Using CP2K with LDA, we determined which pressure brings the mean nearest-neighbour distance of AlGa3B2N6 (Cm) to 1.6804 Å, allowing a deviation of 0.0009 Å. Runs are available at 0, 2.5, 5 and 10 GPa and at no other settings.

At 2.5 GPa, the calculated value is 1.6844 Å.

The current value is too high. As pressure usually brings the atoms closer together, the appropriate next setting is 10 GPa, and this yields 1.6710 Å.

A straight line through the last two runs reaches the target at about 4.7 GPa. The nearest available setting is 5 GPa, which gives 1.6798 Å.

This meets the target within the tolerance, and the search is therefore complete.